Search among crystals that contain selenium for a given band gap

The aim is to find which of 15 crystals that contain selenium has a band gap of 1.241 eV, within 0.100 eV. The band gap is calculated for one candidate at a time with PW91 in ABINIT. The crystal structures were relaxed with PBEsol before these calculations. Known values of mean atomic mass for all candidates are listed here.

```
candidate           mean atomic mass (u)
BePb2SeS2 (P3m1)                      94
BaNa3LuSe4 (P-43m)                    77
Cd3Te2Se (P-3m1)                     112
K5CuSe3 (P-62m)                       55
Zn2SeS (P3m1)                         60
Na3CaLuSe4 (P-43m)                    67
ZnPb2SeS2 (P3m1)                     104
Pb2TeSe (R-3m)                       155
SnPbTeSe (P2/m)                      133
CsNaSe (P4/nmm)                       78
Cd2PbSe3 (Imm2)                      111
AuSbSeS (Amm2)                       107
Mg2ZnCdSe4 (P3m1)                     68
CdSe (wurtzite)                       96
NaAuSe (P4/nmm)                      100
```

The candidates are crystals that contain selenium. For such crystals that contain selenium, earlier results link a higher mean atomic mass with a smaller band gap in most cases. The choice relies on this link.

Starting with Zn2SeS, the result is 1.527 eV. To bring the value down, Mg2ZnCdSe4 is calculated next, with a higher mean atomic mass of 68 u. It yields 1.280 eV. With this result the target of 1.241 eV is met, and the search stops after two runs.